We have 11 crystals of space group P2/m. We want one with a degree of spin polarisation near the Fermi level of 23 %, give or take 2 %. Each candidate is calculated separately with PBE in CP2K. The crystal structures were relaxed before these calculations. This was done with another method, PBEsol. The mean atomic mass does not need to be calculated. The table below gives it for every candidate.

| candidate | mean atomic mass (u) |
|---|---|
| ZrTi2VN4 | 36.74 |
| VPtTe4 | 126.07 |
| CaTiCd4Sb4 | 102.46 |
| Fe4Ni5Pt | 71.19 |
| MnFeB8 | 19.73 |
| MnCrB8 | 19.34 |
| MnFe4Pt5 | 125.37 |
| Co2PtRh | 103.96 |
| TiCrAgS4 | 48.00 |
| FeNiP4 | 39.74 |
| MnCoSb4 | 100.15 |

We can use earlier results for crystals of space group P2/m. In these, a higher mean atomic mass usually comes with a higher degree of spin polarisation near the Fermi level. So the mean atomic mass helps us choose.

The search starts at MnFeB8. There the degree of spin polarisation near the Fermi level is 12 %. The result is below what we want. We turn to FeNiP4, which has a higher mean atomic mass of 39.74 u. Its calculation gives 22 %. Here we have found the crystal we were looking for. No more candidates need checking.